Calculations with PBE in Quantum ESPRESSO are used, one candidate at a time, to find which of 9 films with (010) faces reaches a band gap of 0.70 eV, allowing 0.08 eV.

The table below lists the mean nearest-neighbour distance for each candidate, taken from earlier calculations.

| candidate | crystal structure | film | mean nearest-neighbour distance (Å) |
|---|---|---|---|
| SiGeO4(010) | P2_1/c | 4.4 Å | 1.75 |
| Ta2O5(010) | Cmmm | 6.6 Å | 1.94 |
| Ga5AsP4(010) | Cm | 7.9 Å | 2.37 |
| NiCu5(010) | C2/m | 7.2 Å | 2.50 |
| MgZnO2(010) | C2/m | 4.6 Å | 2.04 |
| Si2GeN4(010) | P2_1/m | 6.0 Å | 1.70 |
| AlIn3P4(010) | Cm | 6.2 Å | 2.46 |
| WSiGe(010) | Cmcm | 12.1 Å | 2.61 |
| TiSiO4(010) | Cmmm | 6.4 Å | 1.79 |

Earlier results for films with (010) faces show that those with a larger mean nearest-neighbour distance mostly have a smaller band gap, and this guides the choice of candidates. The search opens with SiGeO4(010), for which the result is 3.09 eV. Since the result lies above the target, the next candidate should have a larger mean nearest-neighbour distance. The crystal WSiGe(010), with 2.61 Å, gives 0.00 eV. Following a straight line through the last two results, the target should lie at a mean nearest-neighbour distance of about 2.42 Å. The nearest candidate still available is AlIn3P4(010), with 2.46 Å, and it gives 0.73 eV. With this the result falls inside the tolerance, which identifies the crystal that was looked for.